To determine the strain along [100] under uniaxial stress that gives Na2LaYO4 (C2/m) a volume per atom of 14.801 Å³ (within 0.020 Å³), I performed calculations with PBEsol in SIESTA. Calculations are available only at the following settings: -3, -2, -1 and 0 %.

I started the search at 0 %, where the value comes out as 14.914 Å³. It is known that stretching a crystal usually gives it more volume. With the current value too high, this points me towards −1 %, where the result is 14.806 Å³. The result falls within the tolerance, and two runs were enough to reach it.